Among 12 films with (110) faces, we looked for an ionisation energy of 4.916 eV to within 0.100 eV, calculating one candidate at a time with RPBE in VASP 6.6.1. All calculations started from structures that had been relaxed with PBEsol.

Earlier calculations had given the band gap for every candidate, as shown in the following table.

| candidate | crystal structure | film | band gap (eV) |
|---|---|---|---|
| TiSnS4(110) | Imma | 12.5 Å | 0.56 |
| PbCl2(110) | fluorite | 4.9 Å | 3.74 |
| HfNiSi(110) | half-Heusler | 4.0 Å | 0.23 |
| AlAs(110) | zinc blende | 14.1 Å | 0.86 |
| LiAgCl2(110) | P4/mmm | 10.7 Å | 1.61 |
| Pb5Se4S(110) | I4/mmm | 12.1 Å | 1.00 |
| SnO2(110) | rutile | 10.1 Å | 0.86 |
| WSiO4(110) | I4_1md | 8.7 Å | 0.40 |
| ZrHfO4(110) | I4_1/a | 3.6 Å | 3.73 |
| AlSb(110) | zinc blende | 10.9 Å | 0.51 |
| Cd3Te2S(110) | – | 14 Å, S at the surface | 1.01 |
| ZnSiAs2(110) | I-42d | 7.9 Å | 0.58 |

For films with (110) faces, earlier results indicated that the ionisation energy is mostly higher where the band gap is larger. The choice was guided by this.

First calculated was Pb5Se4S(110), with an ionisation energy of 4.244 eV.

This was too low, so a crystal with a larger band gap came next: LiAgCl2(110), whose band gap is 1.61 eV. It gave 4.931 eV.

It was within the tolerance, so this crystal was the one sought and the search stopped.